Tuning the ionisation energy of AlP (wurtzite) by thickness of a film with (10-10) faces

At which thickness of a film with (10-10) faces does the ionisation energy of AlP (wurtzite) come to 5.55 eV, within 0.01 eV? We answer this with AM05 calculations in SIESTA. A relaxation with PBEsol precedes these calculations and fixes the structures. Runs are available at 6.7, 10, 13.4 and 16.7 Å and at no other setting.

At 16.7 Å, the first calculation yields 5.45 eV.

Because the first run sits at an extreme setting and falls short of the target, every remaining candidate lies on one side of it. The next run uses 13.4 Å and yields 5.46 eV.

The last step goes the right way but not far enough, so we continue to 6.7 Å. It gives 5.55 eV.

With this the search reaches 5.55 eV within the tolerance and stops.